At what volume per atom does the pressure of BiTe (CsCl type) equal 1.3 GPa to within 0.3 GPa? This is determined by r2SCAN calculations in the unnamed code. The set of permitted settings is restricted to 28.564, 29.159, 29.754, 29.964, 30.034, 30.213, 30.349, 30.944 and 31.837 Å³.

The search begins at 29.964 Å³, where the value obtained is -0.4 GPa. The setting 28.564 Å³ is chosen next, since the value so far is too low and a smaller volume means a higher pressure. The calculation at 28.564 Å³ gives 2.7 GPa. A straight line through the last two runs reaches the target at about 29.196 Å³. The nearest available setting is 29.159 Å³, which gives 1.3 GPa. With this result the target of 1.3 GPa is reached within the tolerance, and the search stops.